# The mean nearest-neighbour distance of Al8Sb3As4N (P3m1) as a function of pressure: locating the target

We want the pressure at which the mean nearest-neighbour distance of Al8Sb3As4N (P3m1) comes to 2.4251 Å, give or take 0.0009 Å, and we are finding it with PET-OMat-S in UPET 0.3.1. The available settings are 0, 0.5, 1 and 1.5 GPa, and nothing in between can be run.

At 0 GPa, the starting point, the result is 2.4313 Å.

Our current value is too high, and pressure usually brings the atoms closer together. That tells us which side to search, so the next setting was 0.5 GPa, giving 2.4253 Å.

That does it. At 0.5 GPa the result is 2.4253 Å, which meets the target of 2.4251 Å, after two runs in total.